Which of 9 crystals of space group C2/m has a mean nearest-neighbour distance of 2.57 Å, within 0.04 Å? The mean nearest-neighbour distance is calculated with PBEsol in SIESTA, one candidate at a time.

Candidates with their known mean atomic mass:

```
candidate   mean atomic mass (u)
TiNbSi4                    42.19
AlInO3                     37.96
VW2Si4Ge2                  75.14
CoNi5                      58.73
Ge3SnSe4                   81.56
Nb2O5                      37.97
Ga6SbPTe4                  90.12
Ta2ZnO6                    58.14
TiMo2SnSe8                 82.52
```

Earlier results for crystals of space group C2/m show that those with a higher mean atomic mass mostly have a larger mean nearest-neighbour distance. This guides the choice of candidate.

AlInO3 comes first. Its mean nearest-neighbour distance is 1.85 Å. The result falls short of the target, so a crystal with a higher mean atomic mass follows. VW2Si4Ge2, with 75.14 u, gives 2.58 Å. The result lies within the tolerance, so this is the crystal being sought.